### Finding the share of In replaced by Al that gives In4AsP3 (Amm2) a chosen density

The task: find the share of In replaced by Al at which In4AsP3 (Amm2) has a density of 4.46 g/cm³, within 0.10 g/cm³. We calculate with PBEsol in VASP. We treat the settings as a discrete list: 0, 25, 50, 75 and 100 %. A run at any value outside this list is not possible.

A first calculation at 0 % gives 4.99 g/cm³.

Our first choice is the setting at one end of the range, and the result is too high. Only one side is left to search. We continue with 50 %, which gives 4.01 g/cm³.

A straight line through the last two runs reaches the target at about 27 %. The nearest available setting is 25 %, which gives 4.53 g/cm³.

With this value inside the tolerance, the search is complete after three runs.